**Locating the pressure at which Te (R-3) attains a given minimum direct gap**

The task is to find the pressure that brings the minimum direct gap of Te (R-3) to 0.807 eV within 0.020 eV. To this end, calculations were performed with r2SCAN in VASP. Only the settings 0, 0.5, 1 and 2 GPa are open to calculation in the present work.

The initial run was made at 0 GPa and produced 0.924 eV. The first run used the setting at one end of the range, and its value came out too high. That leaves only the settings on one side, so 1 GPa is tried next. It gives 0.706 eV.

A straight line through the last two runs reaches the target at about 0.54 GPa. The nearest available setting is 0.5 GPa, which gave 0.796 eV. The tolerance is met, and the search is accordingly closed.

A summary of every run described above follows, listed in the order in which the runs were completed.

| pressure (GPa) | minimum direct gap (eV) |
|---|---|
| 0 | 0.924 |
| 1 | 0.706 |
| 0.5 | 0.796 |